The question for WSe2 (P6_3/mmc) is this: at which biaxial strain in the (0001) plane does its mean nearest-neighbour distance come to 2.533 Å, within 0.001 Å? Calculations with PBE+D3(BJ) in VASP 6.6.1 will tell us. The calculations, however, can be carried out only at -1, -0.5, 0, +0.5 and +1 %, so any answer has to come from among these settings.

The first run, at 0 %, gives 2.536 Å.

So far the result is too high. Physics tells us that stretching a crystal usually moves its atoms apart, and following that hint we move to −0.5 %, where the value comes out at 2.533 Å. Since this is within the tolerance of the target, the search ends at this point.